For TaNbC2 (P-6m2), we searched for the biaxial strain in the (0001) plane yielding a volume per atom of 11.544 Å³ within 0.020 Å³, with each run calculated at the PET-OMat-S level in UPET. Runs can be carried out only at -2.4, -1.6, -0.8 and 0 %, with no intermediate settings.

We began at -2.4 %, which yields 11.265 Å³.

With the current value too low, the choice of the next setting follows from the fact that stretching a crystal usually gives it more volume. Accordingly, -1.6 % is calculated next and yields 11.401 Å³.

A straight line through the last two runs reaches the target at about -0.76 %. The nearest available setting is -0.8 %, which gives 11.541 Å³.

This value is within the tolerance, so the search ends after three runs.

Each of the runs mentioned above appears in the table below, which preserves the order of execution.

```
strain (%),volume per atom (Å³)
-2.4,11.265
-1.6,11.401
-0.8,11.541
```